For In4Te2SeS (Fmm2), the pressure is sought at which the mean nearest-neighbour distance equals 2.791 Å within 0.003 Å. The search uses PBEsol as implemented in GPAW 26.7.0. Runs may be carried out at 0, 1, 2 and 4 GPa, and at no other settings.

Run one is made at 1 GPa and gives 2.804 Å.

The value so far is too high. Since pressure usually brings the atoms closer together, the next setting lies on the side this indicates, and 4 GPa gives 2.772 Å.

The last two points, joined by a straight line, meet the target at around 2.2 GPa. Taking the nearest available setting, 2 GPa, the result is 2.792 Å.

This is within tolerance of the target, so the search ends here.